We want to find the biaxial strain in the (001) plane at which Si2GeSn (P-4m2) has a volume per atom of 24.930 Å³, to within 0.030 Å³. The calculations use GFN1-xTB in tblite. Keep in mind that the runs are limited to -1.5, -0.75, 0, +0.75 and +1.5 %.

A first run at +0.75 % comes out at 25.088 Å³. The current value is too high. From physics, stretching a crystal usually gives it more volume, so the search moves on to -0.75 %. The result is 24.796 Å³. A linear estimate from the last two points puts the target near -0.06 %, so we run at 0 %, the closest setting, and get 24.948 Å³. This lands close enough to 24.930 Å³, and we stop.

The table below lists all the runs described above, in the order they were made.

```
strain (%)	volume per atom (Å³)
0.75	25.088
-0.75	24.796
0	24.948
```